### Choice of biaxial strain in the (001) plane for a target in-plane stress of Si2GeSn3N8 (C2)

The aim is to find the biaxial strain in the (001) plane at which the in-plane stress of Si2GeSn3N8 (C2) reaches −2.4 GPa, within 0.4 GPa. Calculations with SevenNet-l3i5 in SevenNet are used. Results can be obtained for -1.5, -0.75, +0.75 and +1.5 %, but not for intermediate or other settings.

The run at −1.5 % comes first and gives −4.3 GPa. As the value is too low and more stretching needs more tensile stress, the next run uses −0.75 %. The result is −2.2 GPa. This lies within the tolerance, and the search is complete. Exactly −2.4 GPa corresponds, by interpolation, to about −0.821 %.